At what thickness of a film with (001) faces is the surface energy of Ru (fcc) equal to 3.392 J/m², within 0.007 J/m²? We settle this with PBEsol calculations in FLEUR MaX-R8.1. Only the settings 5.6, 9.4, 13.2 and 16.9 Å can actually be computed here.

Our first calculation is at 5.6 Å, and it gives 3.534 J/m². We started at the edge of the range and landed too high. From here the search can only go one way, so we try 13.2 Å. This gives 3.410 J/m².

Closer, but short of the target, so the next run is at 16.9 Å, a bit further. Result: 3.393 J/m². This is within the tolerance, and no further runs are needed.